### Screening crystals of space group P-6m2 by minimum optical phonon frequency

This part looks for a crystal among 10 crystals of space group P-6m2 whose minimum optical phonon frequency is 43 cm⁻¹, with a tolerance of 5 cm⁻¹. Candidates are calculated one after the other with PBEsol, using the unnamed plane-wave code. For each candidate, the bulk modulus has been calculated before, and the values are given in the table below.

```
candidate	bulk modulus (GPa)
CuRu5	298.04
HfAlC2	167.55
Ti4InSnC2	143.73
Y2ScAlO6	171.41
Nb2MoCN2	333.32
Sc2AlGaO6	200.48
HfTaCu2	143.94
BaAs	35.50
Mg2BrCl3	35.49
Cu3Ag3Sn2	111.49
```

Among crystals of space group P-6m2, a higher bulk modulus has mostly been found together with a higher minimum optical phonon frequency in earlier results, so this helped decide which candidate to try next.

1. Cu3Ag3Sn2 is calculated first, with a result of 58 cm⁻¹.
2. The value is too high. The next choice is therefore BaAs, which has a lower bulk modulus of 35.50 GPa, and its result is 82 cm⁻¹.
3. With BaAs, the value moved away from the target instead of closer, which shows that the bulk modulus does not decide everything. The search therefore continues. Since the result is above the target, a crystal with a lower bulk modulus is chosen next. This is Mg2BrCl3, whose bulk modulus is 35.49 GPa, and it gives 45 cm⁻¹.

Since this lies within the tolerance, this crystal is the one being searched for.